## Matching a target electron affinity within films that contain oxygen

Among 12 films that contain oxygen we look for a crystal whose electron affinity is 1.631 eV to within 0.090 eV. Each candidate is calculated separately with HSE06, using VASP. All calculations used structures previously relaxed with PBEsol. Values of band gap, known from earlier calculations, are as follows for each candidate.

| candidate | crystal structure | film | band gap (eV) |
|---|---|---|---|
| Cu2O(111) | Pn-3m | 7.3 Å | 2.004 |
| Mg2ZnO3(10-10) | P-3m1 | 10.4 Å | 1.186 |
| LaTaSi2O8(100) | I-4m2 | 10.3 Å | 4.594 |
| Sc2O3(0001) | P-3m1 | 11.1 Å | 5.669 |
| La2YCu3O6(110) | C2/m | 10.8 Å | 3.607 |
| ZrGeO4(100) | I-4m2 | 7.6 Å | 4.472 |
| AlInCu2O4(11-20) | P-3m1 | 7.7 Å | 1.541 |
| ZrSO(001) | P2_13 | 11.4 Å | 2.951 |
| SnSiO4(010) | P2_1/c | 4.6 Å | 3.723 |
| Li9AgO5(311) | – | 14 Å, Ag at the surface | 2.070 |
| GdScO3(11-20) | – | 7 Å, Sc at the surface | 4.142 |
| Al2O3(0001) | R-3c | 6.5 Å | 6.757 |

For films that contain oxygen, earlier results suggest that a larger band gap usually comes with a smaller electron affinity, so the choice follows that trend. The search begins with ZrSO(001), and the result is 2.387 eV. The result is above the target. The next candidate should have a larger band gap, and GdScO3(11-20) (band gap 4.142 eV) gives 1.825 eV. The last two points, taken on a straight line, give about 4.553 eV as the band gap for the target. The nearest remaining crystal is LaTaSi2O8(100), at 4.594 eV, and it yields 3.478 eV. The result for LaTaSi2O8(100) moved away from the target, contrary to the rule of thumb. The band gap is therefore not all that determines the result. The search continues. Since the value exceeds the target, we turn to a crystal with a larger band gap, Al2O3(0001) (6.757 eV). Its result is 1.605 eV. This crystal is the one sought, and the search ends.